The search is for a crystal among 16 crystals of space group I4mm whose volume per atom is 15.563 Å³ within 1.000 Å³. Calculations with PBEsol in the unnamed code are done for one candidate at a time.

The mean atomic mass is already known for every candidate and is listed below.

```
candidate	mean atomic mass (u)
Ba3SrZr2Hf2O12	62
Cu2AuPdSn2	111
SnPb2SeS2	113
NbWO5	51
LaNi2SiSn	81
SrCaRuO4	42
Ca3ZrOsO7	43
Cs2SiI5Br	112
K2SiI5Br	91
ZrTi3CrN5	36
TaVS5	56
LaGdCuO4	61
HfTi2CN2	52
YSc7In4N12	43
ZrHfSiN3	57
CeGaNi2P	72
```

For crystals of space group I4mm, earlier results show that a higher mean atomic mass mostly goes with a larger volume per atom. This was used to guide the choice.

Ba3SrZr2Hf2O12 was calculated first and gives 14.361 Å³. This is too low, so a crystal with a higher mean atomic mass is taken next: CeGaNi2P, with a mean atomic mass of 72 u. It gives 15.147 Å³. The search therefore stops here, since this is the crystal that was sought.